**Finding the thickness of a film with (11-20) faces that gives LiAlO2 (R-3m) a chosen electron affinity**

We want the electron affinity of LiAlO2 (R-3m) to come to 1.68 eV, give or take 0.02 eV, by changing the thickness of a film with (11-20) faces. Each run is a calculation with PBE0@PBE in GPAW. A relaxation with PBEsol preceded these calculations and provided the crystal structures. Only the following settings are available for runs: 4.2, 5.6, 7 and 8.4 Å.

At 8.4 Å, the starting point, the result is 1.61 eV.
An initial calculation at the limit of the range gave a value below the target. Only settings in one direction are therefore left, and 5.6 Å follows with 1.74 eV.
We now know the target lies between 5.6 Å and 8.4 Å. So we choose 7 Å and obtain 1.68 eV.
The value falls within the tolerance, so no further runs are needed. In all, the search took three runs.